Problem: at which strain along [100] under uniaxial stress does the band gap of AlIn3N4 (Pm) reach 0.67 eV, within 0.01 eV? Calculations with r2SCAN in GPAW 26.7.0 answer this. The calculations are restricted to the settings -2, -1, 0, +1 and +2 %.

Starting at 0 % gives 0.72 eV.

Too high, direction unknown. Second run at -1 %: 0.77 eV.

A straight line through the last two runs reaches the target at about +1.0 %. The nearest available setting is +1 %, which gives 0.66 eV.

The tolerance is met, so no further run is needed.